Screening crystals that contain hafnium for a target maximum zone-centre phonon frequency without LO shift

Among 13 crystals that contain hafnium, one with a maximum zone-centre phonon frequency without LO shift within 20 cm⁻¹ of 260 cm⁻¹ is sought. Calculations are performed with MACE-MPA-0 in MACE for a single candidate at a time.

Known values of the mean atomic mass are listed for each candidate in the table below.

| candidate | structure | mean atomic mass (u) |
|---|---|---|
| Ca2HfSnO6 | Amm2 | 47.34 |
| Hf3TaNbMn | R3m | 144.04 |
| BaHfIr6Si4 | P6/mmm | 131.79 |
| BaSrHf2O6 | Amm2 | 67.79 |
| Hf2V3N5 | R-3m | 57.98 |
| HfMoN2 | P-3m1 | 75.61 |
| SrHf3O6 | P4/mmm | 71.91 |
| HfVCN | R3m | 63.86 |
| Hf3MoSi4 | Pm | 92.97 |
| HfTiN2 | P4/mmm | 63.59 |
| Zr3HfS8 | Pmmm | 59.05 |
| Hf2Ti2MoN5 | Imm2 | 61.87 |
| Hf3Co3SiGe2 | P-6 | 98.40 |

For crystals that contain hafnium, earlier results indicate that the maximum zone-centre phonon frequency without LO shift is mostly lower where the mean atomic mass is higher. This trend is used to choose the next candidate.

The search begins with HfTiN2, which gives 507 cm⁻¹.

The value is above the target. A higher mean atomic mass is therefore sought, and Hf3Co3SiGe2 (98.40 u) is calculated next, giving 375 cm⁻¹.

According to a linear estimate based on the last two results, the target corresponds to a mean atomic mass of about 128.73 u. BaHfIr6Si4, at 131.79 u, is the closest candidate remaining and gives 465 cm⁻¹.

Contrary to expectation, the result for BaHfIr6Si4 moves away from the target. Since the mean atomic mass does not account for everything, the search is continued. Since the result is too high, the search moves to a higher mean atomic mass. The candidate Hf3TaNbMn, whose mean atomic mass is 144.04 u, gives 262 cm⁻¹.

This crystal therefore meets the target of 260 cm⁻¹, and the search concludes after four runs.